## The effective electron mass of crystals that contain hafnium: a screening

Calculations with PBEsol+U in VASP, one candidate at a time, should find which of 11 crystals that contain hafnium has an effective electron mass of 0.32 mₑ within 0.02 mₑ. PBE provides the relaxed crystal structures that these calculations start from.

The following table collects the minimum direct gap of the candidates, as earlier calculations give it.

```
candidate   structure  minimum direct gap (eV)
ZrHfGe2O8          Pm                    1.738
Zr2HfSnO8        Pmm2                    2.354
Mg2HfTiO6      P4/mmm                    1.017
HfSiO4             C2                    4.831
HfGeO4         I4_1md                    1.678
BaSrHfSnO6       Pmmm                    3.158
HfSnPb2O6         R3m                    2.917
BaHf2PbO6        Amm2                    3.775
ZrHfTi2S8          Pm                    0.792
ZrHfTi2Se8         Pm                    0.509
ZrHfGe2O8         I-4                    3.976
```

To choose among the candidates, the search uses what earlier results show for crystals that contain hafnium, namely that a larger minimum direct gap mostly comes with a larger effective electron mass.

The first candidate, HfSnPb2O6, gives 0.35 mₑ.

This is too high, so the next candidate has a smaller minimum direct gap: Zr2HfSnO8, with 2.354 eV. It gives 0.45 mₑ.

Against the rule of thumb, Zr2HfSnO8 takes us further from the target. The minimum direct gap does not decide the outcome alone. A smaller minimum direct gap should bring the value down, so we try HfGeO4 (1.678 eV) and find 0.32 mₑ.

This crystal is therefore the one the search looks for.